## Search over thickness of a film with (100) faces for a target density of states near the Fermi level in NiPb3P4 (I-42m)

The question here is at which thickness of a film with (100) faces the density of states near the Fermi level of NiPb3P4 (I-42m) reaches 0.444 states/eV per atom, within 0.020 states/eV per atom. We answer it with calculations using PBE in the unnamed code. Keep in mind that runs exist for 5.9, 8.9, 11.9 and 14.8 Å only.

A first calculation at 5.9 Å yields 0.680 states/eV per atom. With the first run at the edge of the range and its value too high, there is just one direction left. We continue with 8.9 Å and obtain 0.436 states/eV per atom. With this result the target of 0.444 states/eV per atom is met, and the search ends.